Adjusting biaxial strain in the (001) plane to reach a set volume per atom for Ta4NbN5 (Amm2)

Aim: find the biaxial strain in the (001) plane at which Ta4NbN5 (Amm2) has a volume per atom of 10.36 Å³, within 0.02 Å³. Calculations with PBEsol in VASP. Available settings for the runs: -3, -2, -1 and 0 %. No other values can be run.

At 0 % the first run gives 10.65 Å³. Value too high at this point. Because stretching a crystal usually gives it more volume, the correction points toward -1 %. Run at -1 %: 10.50 Å³. From a linear estimate through the last two points, the target lies at about -1.9 %. The nearest setting available is -2 %, which gives 10.35 Å³. That meets the target: at -2 %, 10.35 Å³, after three runs.